Search for a target minimum direct gap among crystals that contain lead

Which of 16 crystals that contain lead has a minimum direct gap of 3.45 eV, within 0.10 eV? The minimum direct gap is calculated for one candidate at a time with HSE06 in the unnamed code. The table lists the volume per atom of each candidate as obtained in earlier calculations.

```json
[
  {"candidate": "Ba3Zr2PbO9", "structure": "P-3m1", "volume per atom (Å³)": 14.963},
  {"candidate": "MgPb2SeS2", "structure": "P-3m1", "volume per atom (Å³)": 24.372},
  {"candidate": "TiZn2PbO6", "structure": "R3", "volume per atom (Å³)": 11.161},
  {"candidate": "CdPbO3", "structure": "R-3", "volume per atom (Å³)": 13.916},
  {"candidate": "SiPb2O4", "structure": "I4/mmm", "volume per atom (Å³)": 13.233},
  {"candidate": "Pb7Se2S5", "structure": "C2/m", "volume per atom (Å³)": 27.359},
  {"candidate": "SnPb3Te4", "structure": "C2/m", "volume per atom (Å³)": 33.969},
  {"candidate": "Sn5PbTe6", "structure": "C2/m", "volume per atom (Å³)": 32.541},
  {"candidate": "CdPb2SeS2", "structure": "P-3m1", "volume per atom (Å³)": 25.198},
  {"candidate": "PbSe", "structure": "rock salt", "volume per atom (Å³)": 29.380},
  {"candidate": "PbZrO3", "structure": "Imma", "volume per atom (Å³)": 14.062},
  {"candidate": "Sn2Pb3Se5", "structure": "R-3m", "volume per atom (Å³)": 28.520},
  {"candidate": "SrPb3O4", "structure": "I4mm", "volume per atom (Å³)": 21.662},
  {"candidate": "HgPbSe2", "structure": "P-4m2", "volume per atom (Å³)": 34.595},
  {"candidate": "SnPb3S4", "structure": "C2/m", "volume per atom (Å³)": 26.085},
  {"candidate": "Pb5SeS4", "structure": "C2/m", "volume per atom (Å³)": 27.123}
]
```

For crystals that contain lead, earlier results indicate that the minimum direct gap mostly falls as the volume per atom rises: a larger volume per atom usually means a smaller minimum direct gap. This informs the selection.

For Pb5SeS4, the first candidate, the minimum direct gap comes out as 0.85 eV.

To raise the result, SiPb2O4, with a smaller volume per atom of 13.233 Å³, is calculated next: 2.95 eV.

Too low, so the search turns to a smaller volume per atom, choosing TiZn2PbO6 (11.161 Å³), which gives 3.49 eV.

It is thus the crystal sought, found after three runs.